We search 11 crystals of space group P-6m2 that contain sulfur for a bulk modulus of 63.9 GPa, allowing a tolerance of 5.0 GPa. Each candidate is treated individually with UPET at the PET-MAD-S 1.6 level. Previously calculated values of the volume per atom are available for all candidates and are reported in the table that follows.

```json
[
  {"candidate": "Ti7NbS8", "volume per atom (Å³)": 15.0},
  {"candidate": "NaNbSeS", "volume per atom (Å³)": 19.1},
  {"candidate": "Ba3SeS2", "volume per atom (Å³)": 34.1},
  {"candidate": "V2SiAs2S2", "volume per atom (Å³)": 17.8},
  {"candidate": "Y2Nb2SeSN4", "volume per atom (Å³)": 15.3},
  {"candidate": "La2Se2S", "volume per atom (Å³)": 34.8},
  {"candidate": "Nb2SeS", "volume per atom (Å³)": 16.6},
  {"candidate": "Ba2Li2CS", "volume per atom (Å³)": 21.8},
  {"candidate": "Ba2Cu2CS", "volume per atom (Å³)": 20.7},
  {"candidate": "Ba2Na2CS", "volume per atom (Å³)": 25.2},
  {"candidate": "Ta2SeS", "volume per atom (Å³)": 16.2}
]
```

The choice of the next candidate is informed by earlier results for crystals of space group P-6m2 that contain sulfur, in which the bulk modulus tends to be lower where the volume per atom is larger.

1. For the first candidate, Ba2Li2CS, the calculation yields 39.7 GPa.
2. With the result too low, V2SiAs2S2 is selected for its smaller volume per atom (17.8 Å³). Its calculated value is 95.4 GPa.
3. A straight line through the last two results places the target at a volume per atom of about 20.1 Å³. Among the remaining candidates, Ba2Cu2CS (20.7 Å³) comes closest and gives 58.2 GPa.
4. The linear estimate based on the preceding two results gives a volume per atom of roughly 20.3 Å³. We therefore calculate NaNbSeS (19.1 Å³), the closest remaining candidate, and obtain 71.4 GPa.

Based on the results obtained so far and the rule guiding the search, the desired crystal would be expected to have a volume per atom between 19.1 Å³ and 20.7 Å³. None of the remaining candidates falls within this interval, so the search concludes without a match after four runs. The closest result was that of Ba2Cu2CS, at 58.2 GPa.